Which of 10 films with (11-20) faces has an ionisation energy of 5.62 eV, within 0.10 eV? This is answered by calculating the ionisation energy of one candidate at a time, with HSE06@PBE in GPAW 26.7.0. The calculations use structures that had first been relaxed with r2SCAN. For each candidate, the band gap is already known from previous calculations. These values are listed below.

```
candidate	crystal structure	film	band gap (eV)
AlGa2AsP2(11-20)	P3m1	3.9 Å	2.7
MgCdSe2(11-20)	R3m	6.5 Å	2.8
CdGeO3(11-20)	R-3c	5.3 Å	2.7
SrBi2O6(11-20)	P-31m	5.6 Å	2.5
AlIn2Sb3(11-20)	P3m1	9.1 Å	1.3
MgGeN2(11-20)	R3m	6.4 Å	2.2
YTeCl(11-20)	P6_3mc	8.5 Å	2.8
MgS2(11-20)	R-3m	9.8 Å	2.1
AlAs(11-20)	wurtzite	10.0 Å	2.3
Cs4CdAsP(11-20)	R3m	6.2 Å	0.9
```

Within films with (11-20) faces, previous results show a link between the two properties: a larger band gap mostly means a higher ionisation energy. The next candidate is chosen with this in mind. The first candidate is SrBi2O6(11-20), and its ionisation energy comes out as 8.42 eV. The last result is too high, so a crystal with a smaller band gap is next: AlIn2Sb3(11-20), whose band gap is 1.3 eV. It gives 4.98 eV. Too low, so the next choice is MgS2(11-20), whose band gap is larger (2.1 eV). The result is 5.64 eV. This crystal meets the target of 5.62 eV, which ends the search.